The aim is to find the strain along [0001] under uniaxial stress at which the density of HfN (NiAs type) reaches 14.230 g/cm³, within 0.010 g/cm³. This is determined by calculations with PET-OMAD-S in UPET. Runs are restricted to the settings -2.25, -1.5, -0.75 and 0 %.

At −2.25 %, the first run yields 14.287 g/cm³.

At this stage the result was too high. It is known that stretching a crystal usually lowers its density. Accordingly, the search moved to −1.5 %, where the calculated value was 14.224 g/cm³. As this is within the tolerance of the target value, no further runs were made. The search required two runs.